## The biaxial strain in the (0001) plane needed for a chosen density in WMo3SeS7 (P3m1)

Target: a density of 5.748 g/cm³ for WMo3SeS7 (P3m1), with a tolerance of 0.010 g/cm³. We vary the biaxial strain in the (0001) plane and calculate each case with r2SCAN+rVV10 in the unnamed plane-wave code. The settings we can actually compute are -1, 0, +1 and +2 %, and no others.

The first run, at 0 %, gives 5.834 g/cm³.

We are too high at the moment. We know that stretching a crystal usually lowers its density. That points to +1 %, which gives 5.744 g/cm³.

That lands within the tolerance around the target 5.748 g/cm³, and we stop.

An interpolation between the runs puts the exact target, 5.748 g/cm³, near +0.96 %.